### ScMnIn2Ni4 (R-3m): biaxial strain in the (0001) plane required for a given strain normal to the plane

For ScMnIn2Ni4 (R-3m), the strain normal to the plane is to be brought to 1.01 %, within 0.10 %, by choice of biaxial strain in the (0001) plane. Each run is a calculation with PBE in VASP 6.6.1. Only the following settings are available for calculation: -1.5, -0.75, +0.75 and +1.5 %.

A first calculation at −0.75 % returns 0.51 %. With the value too low, the next setting is chosen on the side indicated by physics: a crystal that is stretched in a plane usually gets thinner across it. This gives −1.5 %, with the result 1.07 %. The result lies within the tolerance, and the search stops here, after two runs.